Take Ti4Al2CN (P-3m1). Which thickness of a film with (10-10) faces gives it a mean nearest-neighbour distance of 2.2413 Å, to within 0.0020 Å? We'll find out by running SevenNet-l3i5 in SevenNet 0.13.0. The choices are 5.2, 7.8, 10.4 and 13 Å. Those are the only settings we can run.

We start at 5.2 Å. That gives 2.1955 Å. Too low at the extreme setting. So we can drop that end and look only the other way. 7.8 Å is next. The result is 2.2349 Å. We're closer, but not there yet. Keep going, to 10.4 Å. That gives 2.2403 Å. Close enough to 2.2413 Å. We can stop.

Here are all the runs, in the order we made them.

```
thickness (Å)  mean nearest-neighbour distance (Å)
5.2                                         2.1955
7.8                                         2.2349
10.4                                        2.2403
```